Crystals that contain aluminium: screening for a given mean nearest-neighbour distance

Goal: find which of 12 crystals that contain aluminium comes to a mean nearest-neighbour distance of 2.45 Å, within 0.02 Å. I ran LDA in SIESTA 5.4.2, one candidate after another. The table below lists the mean atomic mass of each candidate, which was already known.

```
candidate         mean atomic mass (u)
Al4SbAsP2 (Cm)                      46
Al2InN3 (Immm)                      35
TiAl2W (Cmmm)                       71
Al3NiCuIr (Cmcm)                    66
Sc2AlN3 (P2_1/m)                    26
ZrTaAlC (P-3m1)                     78
Al4AsP3 (P3m1)                      34
AlGaBiP (Pmm2)                      84
AlGa3P4 (Cm)                        45
AlCuAg (P3m1)                       66
AlB3P4 (Pmm2)                       23
Y2ScAlO6 (R3)                       35
```

Earlier results for crystals that contain aluminium show that those with a higher mean atomic mass mostly have a larger mean nearest-neighbour distance. I used this to guide the choice.

For Y2ScAlO6, the first one I calculated, the mean nearest-neighbour distance is 2.00 Å. Too low. I moved to TiAl2W, whose mean atomic mass is higher at 71 u, and got 2.71 Å. Above the target, so I went to a lower mean atomic mass. Al4SbAsP2 (46 u) gives 2.40 Å. That is too low, so next is a crystal with a higher mean atomic mass: Al3NiCuIr, with 66 u. It gives 2.45 Å. With 2.45 Å, Al3NiCuIr reaches the target of 2.45 Å. I needed four runs.